The task is to find, among 12 crystals that contain potassium, a crystal whose elastic constant C11 is 244.89 GPa to within 9.00 GPa. The elastic constant C11 is computed with CHGNet 0.3.0 in the chgnet package, one crystal after another. Previous calculations have already given the volume per atom of all candidates, summarised below.

```
candidate   structure  volume per atom (Å³)
KScSn2O6       P4/mmm                 13.23
KLaSn2O6       P4/mmm                 13.91
K2SnF6          P-3m1                 16.81
K2NaInF6        Fm-3m                 16.62
RbKPt2O3         R-3m                 30.05
K2NaScF6        Fm-3m                 15.93
KSbO3             R-3                 16.08
KZr2BiO6       P4/mmm                 14.51
K2NaRhF6        Fm-3m                 15.40
K2La2V3O10     I4/mmm                 13.32
K2NiF6          Fm-3m                 15.37
CsK2ScV2O8      P-3m1                 16.96
```

Previous results for crystals that contain potassium indicate that the elastic constant C11 is mostly lower when the volume per atom is larger. That helps us choose among the candidates.

For K2NiF6, the first crystal we calculate, the elastic constant C11 is 36.69 GPa. With the value too low, the next choice is KScSn2O6, which has a smaller volume per atom of 13.23 Å³ and gives 312.93 GPa. Drawing a straight line through the last two results, we expect the target at a volume per atom of roughly 13.76 Å³. We take KLaSn2O6 (13.91 Å³) and obtain 249.12 GPa. This is the crystal that meets the target of 244.89 GPa, so the search is complete.